Among 11 crystals that contain silicon, which one reaches a density of states near the Fermi level of 1.1 states/eV per atom within 0.1 states/eV per atom? revPBE calculations in ABINIT 10.8.3 test one candidate at a time. The crystal structures were relaxed with PBE beforehand.

The mean atomic mass of the candidates, known in advance, is listed below.

```
candidate    structure  mean atomic mass (u)
Mo6SiAs           Pm-3                  84.8
V6SiAs            Pm-3                  51.1
CaSi         rock salt                  34.1
CaSi       zinc blende                  34.1
CaSi              Cmcm                  34.1
ZrHfSi2           Pmmm                  81.5
SiGe2Pb            R3m                  95.1
ZrTaSi2           Pmmm                  82.1
SiSn             P-3m1                  73.4
PtSi              Pnma                 111.6
BaSi2         I4_1/amd                  64.5
```

Earlier results for crystals that contain silicon show that those with a higher mean atomic mass mostly have a lower density of states near the Fermi level. This guides the choice among the candidates.

The calculation for CaSi (rock salt) comes first and yields 2.0 states/eV per atom. This is too high, so the next candidate has a higher mean atomic mass: BaSi2, at 64.5 u. It gives 0.3 states/eV per atom. By a linear estimate, the target lies at a mean atomic mass of about 50.2 u. The next candidate is V6SiAs, nearest at 51.1 u, with a result of 1.1 states/eV per atom. The result lies within the tolerance, so this crystal is the one sought. The search took three runs.